The goal is the thickness of a film with (001) faces at which WPbS4 (I4_1/a) has a band gap of 1.103 eV, to within 0.010 eV. Runs use r2SCAN in the unnamed plane-wave code. Structures come from an earlier relaxation with PBEsol. Runs are restricted to 3.9, 7.8, 11.6 and 15.5 Å, and no other settings can be requested.

At 7.8 Å, the calculation gives 1.139 eV.

That is too high, and one run does not show which way to go, so a second run is made at 15.5 Å. It gives 1.024 eV.

The target lies between the results at 7.8 Å and 15.5 Å, so the next run is at 11.6 Å. It gives 1.102 eV.

With this result inside the tolerance, the search is complete.